## FeNi (P4/mmm): matching a target minimum optical phonon frequency by adjusting the biaxial strain in the (100) plane

We want to find the biaxial strain in the (100) plane that brings the minimum optical phonon frequency of FeNi (P4/mmm) to 181 cm⁻¹, give or take 3 cm⁻¹, using SevenNet-l3i5 in SevenNet 0.13.0. Runs can be done at -1.5, 0, +1.5 and +3 %, but not at any setting in between or beyond.

Our starting point is 0 %, which gives 187 cm⁻¹.

The value is above the target, but one run alone cannot tell us which way to move. A second run at +1.5 % gives 173 cm⁻¹. The search ends without a match. The neighbouring settings 0 % and +1.5 % give results on either side of 181 cm⁻¹, and neither falls within the tolerance. Closest is 0 %, at 187 cm⁻¹. Drawing a straight line between them puts the target at roughly +0.6 %.